Band gap across crystals that contain titanium: searching for a target value

Out of 13 crystals that contain titanium, the goal is one with a band gap of 2.6 eV, within 0.1 eV. Candidates are calculated one after another with r2SCAN in GPAW. Before these calculations, the structures had been relaxed with a different method, LDA. Here are the candidates with their mean atomic mass, which is known beforehand.

```
candidate   structure  mean atomic mass (u)
TiOF2          P4/mmm                 25.47
TiAlRu2       Heusler                 69.25
BaSrTiSnO6      F-43m                 48.75
Ba2HfTiO6        P4mm                 59.70
Sc2TiGeO6          R3                 30.64
NaTi2BiO6        P4mm                 42.37
BaSrHfTiO6       Pmm2                 54.73
TiAlWC          P-6m2                 67.67
TiMo        CsCl type                 71.91
TiNbGa2          Pmmm                 70.05
La2TiBiO6       Fm-3m                 63.07
TiAu4            I4/m                167.15
La2TiRuO6       Fm-3m                 52.28
```

What helps in picking candidates is that, for crystals that contain titanium, earlier results mostly pair a higher mean atomic mass with a smaller band gap. Starting with TiAlRu2, the result is 0.0 eV. That is too low, so the next candidate should have a lower mean atomic mass: TiOF2, with 25.47 u. It gives 2.6 eV. So this crystal is the one, found after two runs.